## A search of crystals that contain aluminium for a specified minimum optical phonon frequency

Which of 12 crystals that contain aluminium has a minimum optical phonon frequency of 84 cm⁻¹, within 7 cm⁻¹? We calculated the minimum optical phonon frequency with PBE in VASP, one candidate at a time. For each candidate, the bulk modulus is already available from earlier calculations and is given in the table below.

| candidate | bulk modulus (GPa) |
|---|---|
| Al3As2P (P3m1) | 72.1 |
| NbAlB4 (Pmmm) | 240.9 |
| Al2In3As4P (R3m) | 57.1 |
| Al2CuAg (Pmm2) | 99.1 |
| Al3CuPt (P3m1) | 124.3 |
| AlGa2P2N (Cm) | 96.4 |
| MgZnAl4O8 (F-43m) | 185.5 |
| Al5InP6 (P31m) | 78.6 |
| AlIn4As5 (R3m) | 51.4 |
| Al4P3N (Amm2) | 92.9 |
| ScAlP2 (P3m1) | 69.2 |
| Al2Pt (antifluorite) | 130.1 |

Among crystals that contain aluminium, a higher bulk modulus has mostly been found together with a higher minimum optical phonon frequency in earlier results, and the selection of candidates was guided accordingly.

The search started with AlIn4As5, whose minimum optical phonon frequency comes out as 32 cm⁻¹.

The value lies below the target. The next candidate, AlGa2P2N, has a higher bulk modulus of 96.4 GPa and gives 111 cm⁻¹.

A straight line through the two most recent results meets the target at a bulk modulus near 81.0 GPa. The nearest remaining candidate, Al5InP6 with 78.6 GPa, gives 86 cm⁻¹.

As this value matches the target within the tolerance, the search ends with this crystal, after three runs in total.